# Screening crystals that contain gallium by effective electron mass

The task is to pick from 11 crystals that contain gallium the one whose effective electron mass is 0.25 mₑ, to within 0.01 mₑ. Each candidate in turn is calculated with GLLB-SC, using GPAW. r2SCAN was used for the relaxation that preceded these calculations.

The table below shows the band gap of each candidate, as found in earlier calculations.

```
candidate          band gap (eV)
Ga2PbTe4 (Cccm)             1.39
Ga8Sb2As3P3 (Pm)            0.46
Sr2GaSbO6 (Fm-3m)           3.16
AlGaS3 (Cc)                 4.06
GaP (zinc blende)           2.54
AlGa3O6 (R3)                5.76
Ga2HgSe4 (I-4)              1.84
Al2GaInP4 (Pm)              2.54
Al2GaInO6 (R3)              5.70
GaAlSb2 (R3m)               0.65
SrGa2Te4 (Cccm)             1.11
```

Earlier results for crystals that contain gallium link the two properties: a larger band gap usually means a larger effective electron mass. We use this to choose.

Ga2HgSe4 is tried first. Its effective electron mass is 0.14 mₑ.

That is too low. So we take a crystal with a larger band gap: Sr2GaSbO6, at 3.16 eV. It gives 0.25 mₑ.

The target was 0.25 mₑ, and this crystal meets it. We stop after two runs.